Finding a match in density of states near the Fermi level among crystals that contain selenium

Among 9 crystals that contain selenium, I looked for one with a density of states near the Fermi level of 0.251 states/eV per atom, give or take 0.009 states/eV per atom. Each candidate was calculated separately with PBE+D3 in GPAW. Structural relaxation was done separately, with PBE+D3(BJ), before any of these values were calculated. Here are the candidates with their known mean atomic mass:

| candidate | mean atomic mass (u) |
|---|---|
| CuSe (P4/nmm) | 71 |
| GaAuSeS (P-6m2) | 94 |
| SnSe2 (P6_3/mmc) | 92 |
| NaGaSeS (P-6m2) | 51 |
| Zn2Ga2Se5 (P-3m1) | 74 |
| GaAgSeS (P-6m2) | 72 |
| CuBiSe2 (P3m1) | 108 |
| AuBiSe2 (P3m1) | 141 |
| Ga2TeSe (Cm) | 87 |

Looking at earlier results for crystals that contain selenium, those with a higher mean atomic mass tend to have a lower density of states near the Fermi level. I used that to pick candidates.

The first calculation is for Ga2TeSe. It gives 0.015 states/eV per atom. Too low means going to a lower mean atomic mass. For NaGaSeS (mean atomic mass 51 u) the result is 0.472 states/eV per atom. The linear estimate from the last two results is a mean atomic mass of about 68 u. CuSe comes closest among those left, with 71 u, and gives 0.682 states/eV per atom. CuSe went in the opposite direction to what the mean atomic mass suggested, so the mean atomic mass is only a rough guide. Since the result is above the target, I picked a crystal with a higher mean atomic mass, Zn2Ga2Se5 with 74 u, and got 0.256 states/eV per atom. This crystal fits 0.251 states/eV per atom, which means the search is over after four runs.